Among 8 sulfur-doped crystals, we look for one with a maximum gap near the Fermi level of 2.379 eV within 0.080 eV, calculating the maximum gap near the Fermi level with r2SCAN in the unnamed plane-wave code for one candidate at a time. Previous calculations already determine the change in volume per atom for every candidate, which the table summarises.

```
candidate   crystal structure                     defect  change in volume (%)
Li3Bi                   Fm-3m  S-doped, cell of 32 atoms                  -2.2
Al2AsP                   P3m1  S-doped, cell of 48 atoms                  -0.3
SiC                       R3m  S-doped, cell of 70 atoms                   1.5
Ga4GeSb2Se              I-42m  S-doped, cell of 40 atoms                  -0.7
AlGa5As6                   R3  S-doped, cell of 24 atoms                  -0.1
YVO4                   I4_1/a  S-doped, cell of 24 atoms                   4.8
Si5Ge4Sn                 Imm2  S-doped, cell of 50 atoms                   0.3
MgSiO3                   Pnma  S-doped, cell of 40 atoms                   4.5
```

The choice follows a trend from earlier results for sulfur-doped crystals: where the change in volume per atom is larger, the maximum gap near the Fermi level is mostly larger as well.

The first candidate is S-doped Si5Ge4Sn, and its maximum gap near the Fermi level comes out as 0.256 eV. This is too low, so we turn to a crystal with a larger change in volume per atom: S-doped MgSiO3, with 4.5 %, which gives 5.077 eV. A linear estimate from the last two results places the target near a change in volume per atom of 2.1 %. The nearest remaining candidate is S-doped SiC (1.5 %), which yields 2.327 eV. This crystal meets the target of 2.379 eV, and the search stops.